For AlGa6As5P2 (R3m), we look for the strain along [0001] under uniaxial stress that gives a volume per atom of 22.23 Å³, to within 0.03 Å³. Each run is a PBEsol calculation in VASP. We can carry out runs at -2, -1, 0, +1 and +2 % and at no other settings.

We begin at 0 % and obtain 21.95 Å³.
So far the value is too low. Physics gives a clear hint here: stretching a crystal usually gives it more volume. Following that hint, we move to +2 % and obtain 22.23 Å³.
This result lies within the tolerance, which completes the search.